Calculations with PBEsol+D3 in SIESTA were run one candidate at a time to find which of 11 crystals of three elements had a shear modulus of 55 GPa, within 2 GPa. For each candidate, the mean nearest-neighbour distance was available from previous calculations. These values are listed here.

| candidate | mean nearest-neighbour distance (Å) |
|---|---|
| AlTlSe2 (I4/mcm) | 2.619 |
| AlAgO2 (R-3m) | 1.960 |
| P2Te2Se (R-3m) | 2.710 |
| In2SeS (P6_3mc) | 2.587 |
| LiZnAs (half-Heusler) | 2.522 |
| LiZnP (half-Heusler) | 2.442 |
| NaAgBr2 (R-3m) | 2.859 |
| LiZnN (half-Heusler) | 2.090 |
| MgSn3O4 (Amm2) | 2.121 |
| Ga3InAs4 (P-43m) | 2.483 |
| Rb4HCl3 (P4/mmm) | 3.154 |

For crystals of three elements, earlier results had shown that the mean nearest-neighbour distance and the shear modulus mostly moved in opposite directions, with a larger mean nearest-neighbour distance giving a lower shear modulus. We relied on this when choosing.

The calculation for the first candidate, LiZnN, gave 81 GPa.

That was too high, so a crystal with a larger mean nearest-neighbour distance came next: LiZnAs, whose mean nearest-neighbour distance was 2.522 Å. It gave 44 GPa.

The last two results, joined by a straight line, suggested a mean nearest-neighbour distance of about 2.394 Å. The next run was therefore for LiZnP, at 2.442 Å, and gave 54 GPa.

The calculation for LiZnP gave 54 GPa, which met the target of 55 GPa. In total, three runs were needed.